Which of the crystals of three elements has the wanted minimum direct gap

The search covers 10 crystals of three elements and seeks a minimum direct gap of 3.24 eV, within 0.06 eV. Each step is one HSE06 calculation in the unnamed code. Structures had been relaxed with PBE+D3(BJ) before these calculations.

The mean atomic mass of each candidate is already known:

```
candidate  structure  mean atomic mass (u)
Zr3Se4S2        C2/m                 72.63
Sc2H3Br3         R32                 41.58
SnBr2F2         Cmmm                 63.30
AuBiF4          Cmmm                 80.32
Ag2SO4          Fddd                 44.54
AlB3N4         P-6m2                 14.43
Ga8Se7S           Cm                 71.42
Al2TeSe        P-6m2                 65.13
SnSeS           C2/m                 76.58
ZrSeS           P3m1                 67.42
```

For crystals of three elements, a higher mean atomic mass has mostly gone with a smaller minimum direct gap in earlier results, and the choice follows this.

Starting with AuBiF4, the calculation gives 2.14 eV. Too low, so next a crystal with a lower mean atomic mass: Ag2SO4, at 44.54 u. It gives 3.21 eV. That is the crystal we were looking for, found after two runs.